Required strain along [100] under uniaxial stress for a given volume per atom of Mg2SiO4 (Pnma)

For Mg2SiO4 (Pnma) I looked for the strain along [100] under uniaxial stress that gives a volume per atom of 10.61 Å³, accepting a deviation of up to 0.01 Å³. The calculations were done with PBE in VASP 6.6.1. I can run the calculation at -0.75, 0, +0.75 and +1.5 % and at no other setting.

At 0 % the result is 10.66 Å³. Status: the value is too high. From physics, stretching a crystal usually gives it more volume. I therefore ran -0.75 % next, which returned 10.61 Å³. This value is acceptable, and I stopped the search.